Target: a minimum direct gap of 1.98 eV, within 0.09 eV, among 11 crystals that contain indium. Each candidate is calculated in turn using r2SCANh in VASP. The geometries used were relaxed with r2SCAN in advance. The table gives the known mean atomic mass for every candidate.

```
candidate,structure,mean atomic mass (u)
In2CuAgTe2Se2,C2,101.8
Sc2AlInN4,C2/m,36.0
Y3Sc2InN6,P-3m1,46.3
AlIn5Sb3As3,P3m1,99.3
InBN2,P3m1,38.4
ScIn2N3,Immm,52.8
AlGa4InN6,P3m1,42.1
ScInN2,P4/mmm,46.9
Al3In2B3N8,Pm,28.4
AlIn5As3P3,P3m1,76.6
Ga2In3As5,C2,85.9
```

The choice is guided by earlier results for crystals that contain indium: where the mean atomic mass is higher, the minimum direct gap is mostly smaller.

1. First comes AlIn5Sb3As3. Its minimum direct gap is 0.23 eV.
2. The result falls short, so a lower mean atomic mass is tried: ScInN2, at 46.9 u, gives 1.96 eV.

The result is close enough to the target, and the search among crystals stops here.